To find the biaxial strain in the (111) plane that gives MgAg (CsCl type) a strain normal to the plane of -0.412 % within 0.050 %, I ran vdW-DF-C09 calculations in SIESTA. The setup allows runs at -1.5, -0.75, +0.75 and +1.5 % and at no other settings.

Run one, at +0.75 %: -0.219 %. The value so far is too high. Since a crystal that is stretched in a plane usually gets thinner across it, the next run was +1.5 %, which gave -0.428 %. That is close enough to -0.412 %, so no further runs are needed. Exactly -0.412 % would correspond to about +1.443 %, by interpolation between the runs.